The question was which of 12 crystals that contain tin has a band gap of 0.429 eV, within 0.090 eV. The band gap had to be calculated with WC in GPAW for one candidate at a time. The structures were not relaxed in these calculations but had been relaxed with PBEsol before. The mean atomic mass is already known for every candidate and is listed below:

| candidate | structure | mean atomic mass (u) |
|---|---|---|
| HfSiGeSnO8 | Imm2 | 44 |
| YGaSn | P-62m | 92 |
| SrSnO3 | Imma | 51 |
| FeMoSn | P6_3/mmc | 90 |
| SnSb2Te4 | I-4m2 | 125 |
| GeSnS4 | I-4 | 53 |
| Si2SnPbO8 | Imm2 | 43 |
| Sn3N4 | Fd-3m | 59 |
| MgHfZnSnO6 | R3 | 48 |
| Cu3AuSn4 | P2/m | 108 |
| Si2GeSnO8 | Imm2 | 31 |
| Zn3Sn2Te5 | C2/m | 107 |

To choose the next candidate, I relied on earlier results for crystals that contain tin: those with a higher mean atomic mass mostly show a smaller band gap. Starting with HfSiGeSnO8, I obtained a band gap of 1.956 eV. Since this exceeds the target, I turned to a crystal with a higher mean atomic mass, namely FeMoSn (90 u), and obtained 0.000 eV. Since this falls short of the target, I turned to a crystal with a lower mean atomic mass, namely GeSnS4 (53 u), and obtained 2.016 eV. As the value was too high, I moved to Sn3N4, whose mean atomic mass of 59 u is higher. It gave 0.431 eV. The search can stop here, as this crystal matches the target value, 0.429 eV.